I look among 11 crystals of space group I-4 for one with a maximum zone-centre phonon frequency without LO shift of 340 cm⁻¹, within 20 cm⁻¹. Each candidate is calculated separately with r2SCAN in the unnamed plane-wave code.

Below is the mean atomic mass of all candidates, known before the search.

```
candidate,mean atomic mass (u)
In2CuAgTe4,114
Ga2CdO4,45
AlCu2BSe4,60
MgCdSn2P4,62
TlCu2BSe4,82
InCu2BSe4,71
Li2CdSiSe4,59
GaCu2BSe4,65
CaCdSn2P4,64
GaInAu2S4,88
LiSiBO4,16
```

Among crystals of space group I-4, earlier results show that a higher mean atomic mass mostly comes with a lower maximum zone-centre phonon frequency without LO shift. So I use the mean atomic mass to decide which candidate to try. I start with MgCdSn2P4. The calculation gives 363 cm⁻¹. I need a lower value, so I go to a crystal with a higher mean atomic mass. For GaCu2BSe4, with 65 u, I get 531 cm⁻¹. With GaCu2BSe4 I am further from the target than before, against the rule of thumb. Mean atomic mass is not all that matters here, and I keep searching. I need a lower value, so I go to a crystal with a higher mean atomic mass. For GaInAu2S4, with 88 u, I get 336 cm⁻¹. It matches the target of 340 cm⁻¹ within the tolerance, so this is the crystal I was looking for.